Calculations with PBEsol in VASP were used to find at which biaxial strain in the (0001) plane the mean nearest-neighbour distance of KNaI2 (R-3m) came to 3.3353 Å, within 0.0040 Å. Only -3, -1.5, 0, +1.5 and +3 % were available as settings for the runs.

The first calculation was done at 0 % and gave 3.2998 Å. The last value was too low. The next setting, +3 %, was taken from the side indicated by the fact that stretching a crystal usually moves its atoms apart, and the run gave 3.3364 Å. The run at +3 % gave 3.3364 Å, close enough to 3.3353 Å, so no further runs were made. The search took two runs. Exactly 3.3353 Å would have been reached at about +2.91 %, interpolating between the runs.